**Search over share of Sb replaced by As for a target density of GaIn4Sb5 (Imm2)**

Wanted is the share of Sb replaced by As at which the density of GaIn4Sb5 (Imm2) comes to 5.68 g/cm³, give or take 0.01 g/cm³. The answer comes from calculations with LDA in CP2K 2026.2. Results can be obtained at 0, 40, 60, 80 and 100 % only.

At 0 %, the first calculation gives 5.81 g/cm³. The first run used an end setting. Its result is too high. So the remaining candidates all lie on one side. The run at 40 % comes next. It yields 5.78 g/cm³.

The result is still short of the target, though it moved the right way. The next run, at 80 %, gives 5.71 g/cm³. A straight line through the last two runs reaches the target near 97 %. The nearest available setting is 100 %, which gives 5.66 g/cm³. Neither 80 % nor 100 % gives a result within the tolerance. They are neighbours, and 5.68 g/cm³ lies between their results. The nearest is 100 %, with 5.66 g/cm³. A straight line between the two reaches the target at about 92 %.